The question here is which of 11 crystals that contain iron has a net spin moment per atom of 0.552 μB, within 0.040 μB. The net spin moment per atom was calculated with PBE in SIESTA, for one candidate at a time. All structures were taken from an earlier relaxation with PBEsol. For each candidate, the density of states near the Fermi level is already known from earlier calculations, as listed below.

```
candidate	DOS within 0.2 eV of the Fermi level (states/eV per atom)
FeNi2 (I4/mmm)	0.775
FeNiPdPt (Pmmm)	0.782
FeRuBi2O6 (R3)	0.578
MnFeCoNi5 (Pmmm)	0.740
Fe2CoNi2 (I4/mmm)	0.980
MgFeGe (P-62m)	0.714
CrAl2FeGe2 (P-4m2)	0.410
Li2FeCoO4 (I-4m2)	0.503
Fe3Sn (P6_3/mmc)	0.605
Fe2Ni2Pd3Pt (Amm2)	0.739
MnFe2Ni3 (P2/m)	0.894
```

Among crystals that contain iron, a higher density of states near the Fermi level mostly goes with a larger net spin moment per atom, according to earlier results. This guides which candidate to try next.

A first calculation for Fe2Ni2Pd3Pt gives 1.153 μB.

Since the result is too high, we moved to a lower density of states near the Fermi level and calculated FeRuBi2O6 (0.578 states/eV per atom), obtaining 0.544 μB.

With this result, the crystal is identified after two runs.